**Screening crystals of three elements for a chosen formation energy**

Out of 10 crystals of three elements, we want the one with a formation energy of -3.2657 eV/atom, within 0.0900 eV/atom. Candidates are calculated in turn with MACE-MPA-0, using MACE 0.3.16. For each candidate, the mean nearest-neighbour distance is already known from earlier calculations, as listed here.

| candidate | structure | mean nearest-neighbour distance (Å) |
|---|---|---|
| Zn2SeS | F-43m | 2.399 |
| ZrTa2N3 | I4/mmm | 2.209 |
| Ni3IrSi8 | P4/mmm | 2.369 |
| SrMgO2 | P4/mmm | 2.431 |
| In2Cd2O5 | P6_3/mmc | 2.191 |
| Zr3SiO8 | Cmmm | 1.944 |
| TaAgO3 | R3c | 2.097 |
| Th2AlAu3 | P-6m2 | 2.910 |
| FeCo2Ni3 | C2/m | 2.474 |
| RbFe2As2 | I4/mmm | 2.564 |

The choice follows a trend seen for crystals of three elements. Earlier results show that a larger mean nearest-neighbour distance mostly comes with a higher formation energy.

The first candidate is Zn2SeS, and its formation energy comes out as -0.7576 eV/atom. Too high, which points to a smaller mean nearest-neighbour distance. Zr3SiO8, at 1.944 Å, gives -3.2055 eV/atom. That matches the target -3.2657 eV/atom within the tolerance, so this is the crystal we wanted.